# LaYO3 (P3m1): the biaxial strain in the (0001) plane required for a prescribed band gap

Calculations at the G0W0@PBE level in ABINIT 10.8.3 were used to locate the biaxial strain in the (0001) plane at which LaYO3 (P3m1) attains a band gap of 5.49 eV, to within 0.01 eV. The crystal structures used in these calculations had previously been relaxed at the PBEsol level. Runs can be carried out only at 0, +1, +2 and +3 %, with no intermediate settings.

The first run, at 0 %, gives 5.68 eV. With the first run placed at one end of the range of settings and its result too high, all remaining candidates lie on a single side. Among them, +1 % comes next, and it gives 5.58 eV. A straight line through the last two runs reaches the target at about +1.9 %. The nearest available setting is +2 %, which gives 5.49 eV. With this result inside the tolerance, the search stops, having taken three runs in total.